The share of Al replaced by Ga is sought at which Al (fcc) has a density of 4.80 g/cm³, with a tolerance of 0.20 g/cm³. Calculations with PBEsol in SIESTA 5.4.2 decide the question. The set of permitted settings is restricted to 0, 12.5, 50, 75 and 100 %.

At 75 % the calculation yields 5.63 g/cm³. Since the result lies above the target and one run fixes no direction, a further run is made at 12.5 %. It yields 3.33 g/cm³. Assuming a straight line through the last two results, the target lies near 52 %. The run is made at the closest available setting, 50 %, and gives 4.79 g/cm³. The deviation from 4.80 g/cm³ is within the tolerance. The search is complete after three runs.

The runs are summarized in the following table, in chronological order.

| share replaced (%) | density (g/cm³) |
|---|---|
| 75 | 5.63 |
| 12.5 | 3.33 |
| 50 | 4.79 |